The goal was to find, among 12 crystals of space group Immm, a crystal with a Young's modulus of 332.7 GPa, give or take 10.0 GPa. Candidates were calculated one by one with PET-OMat-S in UPET. Below are the candidates together with their volume per atom, as found in earlier calculations.

| candidate | volume per atom (Å³) |
|---|---|
| Co2RuSi6 | 13.765 |
| Ti2CrN3 | 9.320 |
| Cu3BrCl2 | 17.582 |
| GaSb | 24.102 |
| Sc3In2N5 | 12.141 |
| SnPb2Se2S | 28.393 |
| FeCo4 | 11.045 |
| Co2Ni3 | 10.778 |
| InNi2Sb | 16.316 |
| Al3CoNiRh | 12.480 |
| CaMg3H8 | 11.506 |
| NaCr2AgF8 | 14.479 |

Previous calculations on crystals of space group Immm had shown a tendency for the Young's modulus to be lower when the volume per atom was larger. That tendency guided which candidate came next.

The search began with SnPb2Se2S, which gave 60.4 GPa.

Too low, and the search moved to a smaller volume per atom, choosing Co2RuSi6 (13.765 Å³), which gave 109.7 GPa.

The value was too low, pointing to a smaller volume per atom. The next candidate, Ti2CrN3 with 9.320 Å³, gave 335.2 GPa.

This crystal met the target, and the search ended there.